We ask at which biaxial strain in the (001) plane the volume per atom of MnFe2Co2 (Fmmm) reaches 10.860 Å³, within 0.020 Å³, and answer this with PBEsol calculations in VASP. It should be kept in mind that the calculations were restricted to 0, +0.75, +1.5 and +2.25 %.

At +1.5 %, the initial run returns 11.065 Å³. The current value is too high, and the physics offers a clear guide here: stretching a crystal usually gives it more volume. Following this, the search turns to 0 %, where the value is 10.857 Å³. This meets the target of 10.860 Å³ within the tolerance, which concludes the search after two runs.